Task for GeSb2Se4 (I-4m2): tune the pressure until the density hits 6.05 g/cm³, within 0.01 g/cm³. All runs use PET-OMAD-S in UPET. The setup allows runs at 0, 0.5, 1 and 1.5 GPa and at no other settings.

Starting point 0 GPa. Result: 5.93 g/cm³.

The value so far is too low. Since pressure raises the density, the next run moves to 1 GPa, which gives 6.03 g/cm³.

We continue in the same direction, to 1.5 GPa, since the last step falls short. Result: 6.08 g/cm³.

The search ends here without a setting that fits. Results for 1 GPa and 1.5 GPa lie on either side of 6.05 g/cm³, and neither is close enough. Of the two, 1 GPa is closest, giving 6.03 g/cm³. Interpolating linearly between them gives about 1.20 GPa.